**Searching over the share of Ge replaced by Si for a wanted band gap of NbCoGe (half-Heusler)**

At which share of Ge replaced by Si does the band gap of NbCoGe (half-Heusler) reach 1.263 eV, within 0.010 eV? We answer this with calculations using r2SCAN in VASP 6.6.1. Only a fixed set of settings is available. These are 0, 25, 50, 75 and 100 %.

The first run is at 50 %. It gives 1.158 eV. The value falls short of the target. A second run is needed to see the trend. At 75 % we get 1.081 eV. By a straight line through the last two points, the target lies at about 16 %. We run at 25 %, the nearest setting. This gives 1.256 eV. This result matches 1.263 eV within the tolerance. So the search is complete.